The aim was to identify which of 10 crystals of space group R3m had a maximum zone-centre phonon frequency without LO shift of 323.2 cm⁻¹ within 80.0 cm⁻¹. Candidates were calculated one after the other with HSE06+D3 in VASP 6.6.1.

Each candidate is listed below together with its known mean atomic mass.

```
candidate  mean atomic mass (u)
MoS2                      53.36
MoSe2                     84.63
AuCN                      74.33
SeCO                      35.66
AgCN                      44.63
WS2                       82.65
InSe                      96.90
GaSe                      74.35
CSO                       20.02
CuCN                      29.85
```

Among crystals of space group R3m, a higher mean atomic mass had mostly gone with a lower maximum zone-centre phonon frequency without LO shift in earlier results, and this was used to select the next candidate.

We began with AgCN, which gave 2310.1 cm⁻¹. Since the value exceeded the target, the next candidate was chosen with a higher mean atomic mass. The calculation for InSe (96.90 u) yielded 230.0 cm⁻¹. As the result was too low, MoSe2 followed, with a lower mean atomic mass of 84.63 u. It gave 370.7 cm⁻¹. This value fell within the tolerance, so the crystal was accepted and the search was concluded.